Which of 9 crystals that contain zinc has a formation energy of -2.38 eV/atom, within 0.07 eV/atom? We calculate the formation energy one candidate at a time with LAK in VASP 6.6.1.

Earlier calculations give the volume per atom of each candidate:

```
candidate,volume per atom (Å³)
MgZn3Se4 (Pmm2),24.480
MgZnO2 (R3m),12.107
HfZnP2 (R3m),23.593
MgZn2SeS2 (P3m1),22.226
Zn3SeS2 (I-4m2),21.443
BaZnAsF (P4/nmm),22.197
CaZnO2 (I4_1/amd),12.248
MgZnGe2As4 (I-4),24.671
MgZnTe2 (R3m),32.400
```

Earlier results for crystals that contain zinc show that those with a larger volume per atom mostly have a higher formation energy. This guides the choice of candidates. We begin with BaZnAsF, which gives -2.13 eV/atom. To bring the value down, the next candidate has a smaller volume per atom. This is Zn3SeS2 at 21.443 Å³, giving -1.04 eV/atom. The result for Zn3SeS2 moved away from the target, against the rule of thumb, so the volume per atom is not all that counts. The search continues. To bring the value down, the next candidate has a smaller volume per atom. This is MgZnO2 at 12.107 Å³, giving -2.36 eV/atom. This is within the tolerance, so this crystal is the one sought.